### Search for the strain along [0001] under uniaxial stress at which InAlN2 (P3m1) reaches a set mean nearest-neighbour distance

Using VASP with PBE+D3(BJ), I determine at which strain along [0001] under uniaxial stress the mean nearest-neighbour distance of InAlN2 (P3m1) is 1.9911 Å, to within 0.0010 Å. I can run the calculations only at the following settings: -3, -1.5, 0, +1.5 and +3 %.

Run 1 is at 0 %. It gives 1.9738 Å. The result so far is too low. Since stretching a crystal usually moves its atoms apart, I move to +1.5 %, which gives 1.9818 Å. A straight line through the last two runs reaches the target at about +3.2 %. The nearest available setting is +3 %, which gives 1.9907 Å. With this the target is met, and I close the search after three runs.